Using PBE in VASP, we calculate the substitution energy of 9 point defects in crystals that contain nitrogen one at a time until one comes to 5.3 eV, within 0.1 eV.

From earlier calculations, the change in volume per atom of each candidate is already known, and the table below lists these values.

\begin{tabular}{lrrr}
\hline
candidate & crystal structure & defect & change in volume (\%) \\
\hline
TaNbN2 & Cm & Sb-doped, cell of 24 atoms & 2.243 \\
ZrHfN2 & P-6m2 & C-doped, cell of 36 atoms & 0.422 \\
YAl3N4 & P3m1 & C-doped, cell of 32 atoms & 1.147 \\
Hf5C2N3 & R-3m & Se-doped, cell of 30 atoms & 4.405 \\
YSc2InN4 & I-4m2 & Pb-doped, cell of 32 atoms & 2.556 \\
In4PN3 & P-43m & Ge-doped, cell of 32 atoms & 1.065 \\
HfTiN & Cmmm & C-doped, cell of 24 atoms & 0.732 \\
MnSiN2 & Pna2\_1 & Ga-doped, cell of 32 atoms & 0.883 \\
ZrHf3N4 & P4/mmm & Ta-doped, cell of 32 atoms & -0.789 \\
\hline
\end{tabular}

To choose the next candidate, we rely on a trend seen in earlier results for point defects in crystals that contain nitrogen: a larger change in volume per atom mostly comes with a higher substitution energy.

1. For the first candidate, C-doped YAl3N4, the calculation gives 4.3 eV.
2. That is too low, so next comes a crystal with a larger change in volume per atom: Sb-doped TaNbN2, whose change in volume per atom is 2.243 %. It gives 5.3 eV.

Its value matches the target of 5.3 eV within the tolerance, so this is the crystal the search was meant to find.